## Step by step: reaching a chosen density in GaIn3Te2Se2 (F222) by changing the pressure

Here we search for the pressure that gives GaIn3Te2Se2 (F222) a density of 6.30 g/cm³, with a tolerance of 0.05 g/cm³, by running PET-OMat-S calculations in UPET 0.3.1. Runs are available at 0, 1.5, 3 and 4.5 GPa and at no other settings.

Our starting point is 0 GPa, which gives 5.63 g/cm³. A value that is too low can be corrected with some basic physics: pressure raises the density. So we move to 1.5 GPa. This gives 6.00 g/cm³. A straight line through the last two runs reaches the target at about 2.7 GPa. The nearest available setting is 3 GPa, which gives 6.31 g/cm³. This result is close enough to the target, so the search stops after three runs.